### Which of the crystals that contain strontium has the bulk modulus we are after?

Here the goal is a bulk modulus of 124 GPa, to within 1 GPa, and the candidates are 10 crystals that contain strontium. Using PET-OMAD-S in UPET, we calculate them one at a time.

Previous calculations provide a starting point: the mean nearest-neighbour distance of each candidate, shown here.

```
candidate,mean nearest-neighbour distance (Å)
SrMoS4 (I4_1/a),2.33
SrGeTeS6 (P-31c),2.45
SrCd3O4 (Pm-3m),2.40
CsSr2AsI2 (P-6m2),3.34
BaSrCl4 (P4/mmm),3.04
Sr4Te3S (Pm-3m),3.23
SrHg (CsCl type),3.39
SrCu2Se2 (I4/mmm),2.63
Sr6BiAsN2 (Fm-3m),2.77
Sr3CaBr2N2 (Pm),2.68
```

For crystals that contain strontium, earlier results show that mean nearest-neighbour distance and bulk modulus tend to move in opposite directions: a larger mean nearest-neighbour distance mostly means a lower bulk modulus. We use this to pick the next candidate.

Our first calculation, for BaSrCl4, gives 36 GPa. Since the value falls short, we look for a smaller mean nearest-neighbour distance and choose SrCd3O4, with 2.40 Å. Its result is 124 GPa. So this is the crystal we set out to find, and it took two runs to get there.